The task is to find the share of As replaced by N at which the volume per atom of GaAs (zinc blende) reaches 11.71 Å³, within 0.60 Å³. PBE+D3 calculations in GPAW provide the answer. The available runs cover 0, 25, 50, 75 and 100 % and no settings in between.

Starting at 0 %, the result is 23.52 Å³. The search opens at the extreme end of the range, and the result there is too high. That leaves settings on one side only. We run 25 % next and obtain 20.06 Å³. A straight line through the last two runs reaches the target at about 85 %. The nearest available setting is 75 %, which gives 14.44 Å³. A linear estimate from the last two results points to roughly 99 %, so the next run goes to 100 %, the closest available setting, and returns 11.98 Å³. This is close enough to 11.71 Å³ to meet the tolerance, so no further runs follow.